**Finding the strain along [1-100] under uniaxial stress that gives ZnO (wurtzite) a chosen volume per atom**

The question here is which strain along [1-100] under uniaxial stress sets the volume per atom of ZnO (wurtzite) to 12.34 Å³, within 0.01 Å³, and we answer it with PBE calculations in SIESTA. The available settings are -1.6, -0.8, 0, +0.8 and +1.6 %, and no others.

At +1.6 %, the first run yields 12.45 Å³. So far the result is too high, and stretching a crystal usually gives it more volume. The search therefore continues with 0 % and obtains 12.41 Å³. This moves toward the target without reaching it, so the next run lies further on, at -1.6 %. It gives 12.34 Å³. This is close enough to the target of 12.34 Å³, which ends the search after three runs.